This section searches 10 crystals of space group Ibam for one whose density is 6.5 g/cm³, within 0.2 g/cm³. Each candidate is calculated in turn with PBE in VASP.

The table below gives the known mean atomic mass of each candidate.

| candidate | mean atomic mass (u) |
|---|---|
| Lu2Co3Si5 | 66.72 |
| Sr2SI2 | 92.22 |
| K2NaInAs2 | 60.97 |
| K2MnTe2 | 77.67 |
| CuAg3O2 | 69.86 |
| Ba2SI2 | 112.10 |
| K2NaGaAs2 | 53.46 |
| K2NaAlAs2 | 46.34 |
| Mg7SiN6 | 20.16 |
| Lu2Fe3Si5 | 65.79 |

Earlier results for crystals of space group Ibam show that those with a higher mean atomic mass mostly have a higher density. This guides the choice of the next candidate.

The search starts with CuAg3O2, which gives a density of 7.7 g/cm³. With the value too high, a candidate with a lower mean atomic mass follows. K2NaGaAs2, whose mean atomic mass is 53.46 u, gives 3.1 g/cm³. The last two results, joined by a straight line, point to a mean atomic mass of about 65.58 u. Running Lu2Fe3Si5 (65.79 u), the nearest remaining, gives 7.6 g/cm³. According to a straight line through the last two results, a mean atomic mass of about 62.78 u should meet the target. The closest of the remaining crystals is K2NaInAs2, with 60.97 u, which gives 3.3 g/cm³. For reference, the mean atomic mass sought lies in the interval from 60.97 u to 65.79 u, as follows from the results so far and the rule used to choose candidates. The untried candidates all lie outside this interval. The search therefore closes without a match, and the closest computed value is 7.6 g/cm³, for Lu2Fe3Si5.